For KMgF3 (cubic perovskite), find the share of Mg replaced by Cd at which the volume per atom comes to 15.2 Å³ within 0.2 Å³. Each run is a calculation with PET-MAD-S 1.6 in UPET 0.3.1. Runs can be done only at 0, 33.3, 66.7 and 100 %.

A first calculation at 100 % yields 16.8 Å³.

Result of the first run: too high, at an extreme setting. That leaves the settings on one side only. Next: 33.3 %, which gives 13.8 Å³.

From the last two runs, a linear estimate gives about 64 %. Of the settings available, 66.7 % is nearest: 15.2 Å³.

This meets the target: 66.7 % gives 15.2 Å³, after three runs.